The pressure that gives Hf2TiO6 (P-3m1) a chosen minimum direct gap

The task is to find the pressure that brings the minimum direct gap of Hf2TiO6 (P-3m1) to 2.228 eV, within 0.009 eV. Each run uses PBE in CP2K 2026.2. The calculations use crystal structures relaxed beforehand with another method, PBEsol. Only the settings 0, 5, 10, 15 and 20 GPa are available for this search.

At 0 GPa, the first calculation gives 2.089 eV. The first result, from a setting at the end of the range, lies below the target. The remaining settings all lie on one side, and the search picks 5 GPa from them. This run returns 2.136 eV. The last two runs, joined by a straight line, point to about 14.8 GPa. The search takes 15 GPa, the nearest available, and obtains 2.222 eV. With this result inside the tolerance, the search concludes after three runs.